Goal: a band gap of 1.680 eV, within 0.200 eV. Candidates: 11 crystals of four elements. Method: HSE06@PBE in GPAW, one candidate per run. The crystal structures were relaxed beforehand with a different method, PBE.

Known values of the mean atomic mass for all candidates:

```
candidate           mean atomic mass (u)
ZrSiGe2O8 (C2)                      32.7
SrAg4PbO4 (C2)                      79.0
NaLiAl2O4 (Pc)                      18.5
Zn2Hg2SeS3 (Pmm2)                   88.4
AlIn3As2P2 (Pmm2)                   72.9
GaIn2BP4 (Pm)                       54.3
Ca4SeCI2 (C2/m)                     63.1
Mg6Al3GaO12 (Cm)                    22.2
ZrHf2SnO8 (Pm)                      57.9
BaCaHf2O6 (P4/mmm)                  63.0
MgZn5Hg2Te8 (P3m1)                 110.8
```

For crystals of four elements, those with a higher mean atomic mass mostly have a smaller band gap. This guides the choice.

The calculation for BaCaHf2O6 comes first. It gives a band gap of 5.392 eV. Too high. Next is MgZn5Hg2Te8, whose mean atomic mass is higher (110.8 u). The result is 1.032 eV. The value is too low. A lower mean atomic mass should help, so we try Zn2Hg2SeS3 (88.4 u). It gives 1.183 eV. Too low. Next is AlIn3As2P2, whose mean atomic mass is lower (72.9 u). The result is 1.003 eV. The result for AlIn3As2P2 moved away from the target. This goes against the rule of thumb. So the mean atomic mass is not all that counts. The search goes on. To bring the value up, I picked Ca4SeCI2, with a lower mean atomic mass (63.1 u), and got 1.789 eV. This crystal fits. The search stops here.